### Search among crystals of space group P-31m for a target formation energy

The target is a formation energy of -0.92 eV/atom, within 0.08 eV/atom. The candidates are 10 crystals of space group P-31m. Each run uses r2SCAN in VASP on one candidate.

The table shows the mean nearest-neighbour distance for each candidate. These values were obtained in earlier calculations.

```
candidate	mean nearest-neighbour distance (Å)
SrPt2O6	2.039
SrBi2S6	2.668
Ta6CN2	2.162
CaW2O6	2.023
SrBi2Se6	2.735
SrBi2O6	2.168
GaSiO3	1.804
Li2SnF6	1.987
Nb6CN2	2.169
MgZn5Te6	2.878
```

Within crystals of space group P-31m, the formation energy is mostly higher where the mean nearest-neighbour distance is larger. This rule from earlier results directs the search.

MgZn5Te6 is calculated first. It gives -0.33 eV/atom.

This result is too high. A crystal with a smaller mean nearest-neighbour distance is therefore next. This is SrBi2S6, with a mean nearest-neighbour distance of 2.668 Å. It gives -0.39 eV/atom.

Too high a value calls for a smaller mean nearest-neighbour distance. The next candidate is Nb6CN2, at 2.169 Å. The result is -0.94 eV/atom.

The target of -0.92 eV/atom is reached within the tolerance. This crystal is the answer, found after three runs.